Question: which of these 10 films that contain sulfur reaches an electron affinity of 4.18 eV, within 0.09 eV? We answer it with HSE06@PBE in GPAW, one candidate per run. Before these calculations, the structures were relaxed with a different method, PBEsol. For each candidate, the band gap is known from earlier work. Here are the values.

\begin{tabular}{lrrr}
\hline
candidate & crystal structure & film & band gap (eV) \\
\hline
CdHgS2(100) & Pmn2\_1 & 6.2 Å & 2.53 \\
Na2CdSnS4(001) & I-42m & 6.6 Å & 1.45 \\
InS(001) & Pnnm & 3.9 Å & 2.10 \\
Li2S(110) & antifluorite & 16.0 Å & 4.44 \\
Sn2TeS(010) & Cm & 8.5 Å & 1.09 \\
Ga2SeS2(010) & Cc & 13.1 Å & 2.44 \\
Cd3Se2S(010) & Imm2 & 19.1 Å & 1.85 \\
KNa2SbS4(001) & I-42m & 11.7 Å & 3.32 \\
GeSnS2(010) & Cm & 7.8 Å & 1.36 \\
CaMgS2(11-20) & R-3m & 7.7 Å & 3.31 \\
\hline
\end{tabular}

For films that contain sulfur, earlier results show that a larger band gap mostly goes with a smaller electron affinity. We use this to pick the next candidate.

We start with Na2CdSnS4(001). Its electron affinity comes out as 5.66 eV. The result is too high. Next comes a crystal with a larger band gap. We take CdHgS2(100) (2.53 eV) and get 4.02 eV. We draw a straight line through the last two results. It points to a band gap of about 2.42 eV. The closest remaining crystal is Ga2SeS2(010) (2.44 eV). Its result is 4.23 eV. The search ends here, after three runs. This is the crystal we looked for.